For ZnCdSnO4 (Pmma), we search for the strain along [001] under uniaxial stress that brings the minimum direct gap to 0.65 eV within 0.01 eV. Each run is a PBEsol calculation in VASP. Keep in mind that calculations can be run only at -3, -2, -1 and 0 %, so the answer has to be one of these settings.

The search begins at 0 %, with a result of 0.57 eV. Because the first run already sat at the end of the range and came out too low, every remaining setting lies on one side of it. We therefore continued with -2 % and obtained 0.65 eV. With this result inside the tolerance, the search is complete. It took two runs in total.